**Search over strain along [010] under uniaxial stress for a chosen band gap of Si5GeN8 (Pm)**

Target: a band gap of 5.64 eV for Si5GeN8 (Pm), within 0.03 eV. Calculations with PBE0@PBE in GPAW search over strain along [010] under uniaxial stress. The geometries come from an earlier relaxation with PBE. Only the settings -1.5, 0, +1.5 and +3 % are available for runs.

At 0 %, the result is 6.15 eV.

One run cannot tell which way lowers the value. A run at -1.5 % gives 6.24 eV.

The change moved the result away from the target. At +3 %, on the opposite side, it is 5.63 eV.

That meets the target of 5.64 eV within tolerance. The search stops here, after three runs.